Finding the share of Hf replaced by Al that gives HfB2 (P6/mmm) the wanted Grüneisen parameter

We look for the share of Hf replaced by Al at which HfB2 (P6/mmm) has a Grüneisen parameter of 1.1, within 0.1, and run PET-OMAD-S calculations in UPET to find it. Only 0, 25, 50, 75 and 100 % are available as settings for the runs.

We begin with 75 %, which gives 1.7. The value is too high. With only one run we cannot tell the direction, so a second run at 25 % follows and gives 1.4. We keep going the same way and try 0 %, which gives 1.1. The result falls within the tolerance, and we stop after three runs.